The volume per atom of Mn2Al (I4/mmm) as a function of biaxial strain in the (110) plane: locating the target

We want the biaxial strain in the (110) plane at which the volume per atom of Mn2Al (I4/mmm) comes to 11.09 Å³, give or take 0.01 Å³, and we are finding it with HSE06 in the unnamed plane-wave code. We can carry out the calculations at -1, -0.5, 0, +0.5 and +1 %, and at no other settings.

The first run, at 0 %, gives 11.17 Å³. Our current value is too high, and stretching a crystal usually gives it more volume. That tells us which side to search, so the next setting was −1 %, giving 11.05 Å³. Drawing a straight line through the last two results puts the target near −0.67 %. We ran the closest available setting, −0.5 %, and got 11.11 Å³. No setting meets the tolerance. The neighbours −1 % and −0.5 % bracket the target of 11.09 Å³, with −0.5 % nearer at 11.11 Å³. Drawing a straight line between their results, we would expect 11.09 Å³ at about −0.67 %.